**The strain along [010] under uniaxial stress at which ZrRuSi2Ge2 (C2) attains a chosen density**

We next determine the strain along [010] under uniaxial stress that gives ZrRuSi2Ge2 (C2) a density of 7.224 g/cm³, within 0.004 g/cm³, through a series of PBEsol calculations in the unnamed plane-wave code. Runs are available at -3, -2, -1 and 0 % and at no other settings.

A first run at -2 % returns 7.285 g/cm³.

The value so far is too high. Since stretching a crystal usually lowers its density, the next run moved to -1 %, which gave 7.254 g/cm³.

Following a straight line through the two most recent runs, we expect the target around 0.0 %. At 0 %, the nearest available setting, we obtain 7.226 g/cm³.

That result lies within the tolerance, and no further runs were needed. The search took three runs in total.

For reference, every run discussed so far is collected below in the order it was made.

```
strain (%)  density (g/cm³)
-2                    7.285
-1                    7.254
0                     7.226
```